## Screening crystals that contain tantalum for a target volume per atom

Among 13 crystals that contain tantalum, I'm looking for one whose volume per atom comes to 14.658 Å³, within 0.600 Å³. Method: MACE-MPA-0 in MACE, one candidate per run.

The mean atomic mass is already known for each candidate:

\begin{tabular}{lrr}
\hline
candidate & structure & mean atomic mass (u) \\
\hline
TaC & R-3m & 96 \\
TaNbC2 & R-3m & 74 \\
ScTaSn2O6 & Pmm2 & 56 \\
TaBiSe4 & Cmmm & 118 \\
TaW2Mo & P4/mmm & 161 \\
TaNb3Cr8 & P3m1 & 73 \\
TaSbSe4 & Cmmm & 103 \\
TaWSi4 & Cmmm & 80 \\
TaRu & Cmmm & 141 \\
Ba2TaSbO6 & P4/mmm & 67 \\
Ta2NbAl9 & Fmmm & 58 \\
TaGaP & P-62m & 94 \\
TaCo3 & R-3m & 89 \\
\hline
\end{tabular}

Guide for the choice: in earlier results for crystals that contain tantalum, those with a higher mean atomic mass mostly also have a larger volume per atom. The first run is for Ta2NbAl9: 15.314 Å³. The result is above the target, so the next candidate should have a lower mean atomic mass. ScTaSn2O6 has 56 u and comes out at 14.640 Å³. This crystal fits the target of 14.658 Å³. The search ends here.